This section determines, by calculation with rev-vdW-DF2 in VASP 6.6.1, the pressure that gives ScGe2SbTe5 (P3m1) a lattice parameter a of 4.1997 Å to within 0.0030 Å. At settings other than 0, 0.5, 1 and 2 GPa, no runs could be done.

The calculation at 0 GPa serves as a starting point and gives 4.2145 Å. It is known that pressure usually shortens the lattice parameters. With the current value too high, the search therefore moves to 1 GPa, where the result is 4.1848 Å.

Drawing a straight line through the two most recent results gives an estimate of about 0.50 GPa. At the nearest available setting, 0.5 GPa, the value is 4.1992 Å. This result is close enough to the target of 4.1997 Å, so the search stops here, after three runs in total.